Task: among 8 sheets that contain iodine, find one whose ionisation energy is 6.729 eV, within 0.050 eV. Candidates are computed one after another. We use r2SCAN+D3(BJ) in the unnamed code. Earlier calculations give the band gap of each candidate. The table lists these values.

```
candidate          form  band gap (eV)
MgI2           3 layers          4.245
NbI2O      single layer          1.179
ThTe2I2        2 layers          1.399
Ga2SnI6        4 layers          2.258
HfTe2I2    single layer          1.401
LaYI2O2        2 layers          4.099
ZnI2           3 layers          3.049
BiSbS2I2       2 layers          1.961
```

The choice rests on earlier results for sheets that contain iodine. There, a larger band gap mostly comes with a higher ionisation energy. BiSbS2I2 is calculated first. Its ionisation energy is 5.896 eV. The result lies below the target. So we move to a larger band gap. LaYI2O2, with 4.099 eV, gives 6.686 eV. The result meets 6.729 eV. So this crystal is the answer.